## Selecting among films that contain tin by surface energy

Which of 8 films that contain tin has a surface energy of 0.149 J/m², within 0.030 J/m²? The surface energy is calculated for one candidate at a time with MACE-MPA-0 in MACE. The table below lists the mean nearest-neighbour distance of each candidate, as known from earlier calculations.

```
candidate      crystal structure    film  mean nearest-neighbour distance (Å)
Sn3Te2(010)               P2_1/m   6.0 Å                               2.9123
SnPb2Se3(100)             I4/mmm   4.3 Å                               2.8334
AuSnAs(100)                   C2  13.3 Å                               2.5972
Sn4As3(10-11)               R-3m  10.7 Å                               2.7543
MgSn(100)                   Pmmn   8.9 Å                               2.9691
MgSnO2(010)               P2_1/m   3.6 Å                               2.0242
CdSnO3(001)                 Pnma  11.0 Å                               2.1165
NiCu2Sn(100)                Pmmn   6.4 Å                               2.5942
```

Among films that contain tin, a larger mean nearest-neighbour distance has in earlier results mostly gone together with a lower surface energy. The search draws on this tendency.

For AuSnAs(100), the first candidate, the calculation yields 0.344 J/m². Since the value is too high, the next candidate should have a larger mean nearest-neighbour distance. For SnPb2Se3(100) (2.8334 Å), the result is 0.149 J/m². With this result the target is met within the tolerance. This crystal is the answer, and the search took two runs.